The question was at which share of Te replaced by S the lattice parameter c of Bi2Te2Se (P2/m) reached 9.826 Å, within 0.030 Å. It was answered with PBE+D3(BJ) calculations in GPAW 26.7.0. Runs were available for 0, 25, 50, 75 and 100 %, and only for these.

The run at 50 % came first and yielded 9.896 Å. The value was above the target. With one run only the direction was unknown, so 75 % was tried next, giving 9.754 Å. Between the neighbouring settings 50 % and 75 %, the results bracketed the target of 9.826 Å, yet neither lay within the tolerance. The nearer of the two was 50 %, at 9.896 Å. Interpolating in a straight line gave about 62 % for the target.